This section looks among 14 crystals that contain aluminium for one whose band gap lies within 0.2 eV of 1.1 eV. Each candidate was calculated in turn with B3LYP in VASP. The structures used here had previously been relaxed with r2SCAN.

The candidates and their known mean atomic masses are as follows.

```
candidate       structure  mean atomic mass (u)
AlGa3InAsP4            Cm                    55
Mg3Sc2Al3InO12         Cm                    26
Al7Sb2As2P3           R3m                    48
ScAl2Ga3N6          P-4m2                    33
Al2Ga3InN6          P-4m2                    38
AlIn2Sb3             Imm2                   104
La2ScAlO6          P4/mmm                    45
BaSrTaAlO6          F-43m                    53
Al2BN3               P3m1                    18
Y2Sc3Al3N8             Cm                    32
Al2In4As3P3            Cm                    69
AlGa2In2AsP4           Cm                    59
Sc2AlIn3N6           P2/m                    45
AlGaAg2S4             I-4                    55
```

The choice was guided by earlier results for crystals that contain aluminium, in which a higher mean atomic mass mostly came with a smaller band gap. I began with BaSrTaAlO6, which gave 5.5 eV. To bring the value down, I chose AlIn2Sb3, whose mean atomic mass is higher at 104 u. Its result was 1.0 eV. This crystal is the one that was sought, and the search ended after two runs.